**Target minimum direct gap of CdSe (zinc blende): scan over thickness of a film with (110) faces**

This search looked for the thickness of a film with (110) faces at which CdSe (zinc blende) had a minimum direct gap of 2.278 eV, within 0.070 eV. All runs used GLLB-SC in GPAW. Before these calculations, the structures were relaxed with PBEsol. Runs were limited to 4.3, 8.6, 12.9 and 17.2 Å, and the answer was sought among these settings only.

Starting at 4.3 Å, the calculation returned 3.373 eV. The opening run sat at one end of the range of settings, and its result was too high. That left settings on one side only, and the run at 8.6 Å that followed gave 2.586 eV. The change was in the right direction but too small, so we went on to 17.2 Å and obtained 2.036 eV. Since the target fell between the values at 8.6 Å and 17.2 Å, we chose 12.9 Å, which lies between them, and obtained 2.243 eV. This met the requirement, and no further runs were made.

For reference, the runs described above are given below in the order in which they were performed.

| thickness (Å) | minimum direct gap (eV) |
|---|---|
| 4.3 | 3.373 |
| 8.6 | 2.586 |
| 17.2 | 2.036 |
| 12.9 | 2.243 |